One candidate at a time, PBE+D3(BJ) runs in the unnamed plane-wave code look for a crystal among 14 crystals of space group P-3m1 with a density of 6.672 g/cm³, within 0.200 g/cm³.

Below, the mean atomic mass of each candidate, known in advance.

| candidate | mean atomic mass (u) |
|---|---|
| ZnH2O2 | 19.88 |
| ZrSnSe4 | 87.64 |
| WMoSe4 | 99.28 |
| Zr2Hf3Se10 | 100.51 |
| WSnS4 | 71.80 |
| ZrTiSe4 | 75.83 |
| Bi2SeS2 | 112.21 |
| ZrSn3S8 | 58.65 |
| Ti2SnS6 | 45.20 |
| PtTeS | 118.25 |
| AlBN2 | 16.45 |
| HfWS4 | 81.76 |
| Mo2Se3S | 76.81 |
| PtAs2 | 114.97 |

Earlier results for crystals of space group P-3m1 show that a higher mean atomic mass mostly goes with a higher density, which guides the choice.

First up is ZrSn3S8, at 4.330 g/cm³. The result is too low. Next comes ZrSnSe4, whose mean atomic mass is higher (87.64 u). It gives 5.818 g/cm³. From the last two results, a straight line points to a mean atomic mass near 104.28 u. Zr2Hf3Se10 is nearest among those left, with 100.51 u, and gives 6.861 g/cm³. This crystal fits the target, so the search stops here.